We want to find the share of Ti replaced by Hf at which Ti3MoN2 (Imm2) has a mean nearest-neighbour distance of 2.0552 Å, within 0.0060 Å. The runs are done with r2SCAN in VASP 6.6.1. Keep in mind that calculations are available only at 0, 33.3, 50, 83.3 and 100 %, so the answer has to be one of these settings.

At 100 %, the first calculation yields 2.1378 Å.

Result of the first run, at an extreme setting: too high. Settings on one side are therefore excluded, and 83.3 % is run next. It gives 2.1091 Å.

Drawing a straight line through the last two results, we expect the target at about 52 %. The nearest setting we can use is 50 %, and it gives 2.0773 Å.

A straight line through the last two runs reaches the target at about 27 %. The nearest available setting is 33.3 %, which gives 2.0533 Å.

That is close enough to the target of 2.0552 Å, and the search ends after four runs.